# Target density of states near the Fermi level among crystals that contain ruthenium

The density of states near the Fermi level was to come to 0.45 states/eV per atom, within 0.02 states/eV per atom, for one of 12 crystals that contain ruthenium. The candidates were calculated singly with PBE in VASP. Earlier calculations had already given the mean nearest-neighbour distance of every candidate. These values are listed below.

| candidate | structure | mean nearest-neighbour distance (Å) |
|---|---|---|
| MgRuSb2 | R3m | 2.679 |
| Al3NiRhRu | P4mm | 2.551 |
| IrRu4 | P-3m1 | 2.658 |
| Co3Ru3WMo | Pm | 2.585 |
| IrRuGe2 | Pmc2_1 | 2.502 |
| Ti2AlRu | P4/mmm | 2.690 |
| CuPtIrRu | P4mm | 2.661 |
| Co3Cu5Ru2 | P-6m2 | 2.546 |
| TaRu | CsCl type | 2.749 |
| TaRuC2 | P4/mmm | 2.199 |
| RuMo4 | I4/mmm | 2.706 |
| LaTiRu2O6 | R3 | 2.049 |

The candidates were ordered using earlier results for crystals that contain ruthenium: in those, a larger mean nearest-neighbour distance mostly meant a higher density of states near the Fermi level. For CuPtIrRu, the first candidate, the density of states near the Fermi level came out as 0.74 states/eV per atom. Being too high, the result pointed to a smaller mean nearest-neighbour distance. IrRuGe2 (2.502 Å) was calculated next and gave 0.44 states/eV per atom. That result was within the tolerance, and the search among the crystals ended with this one.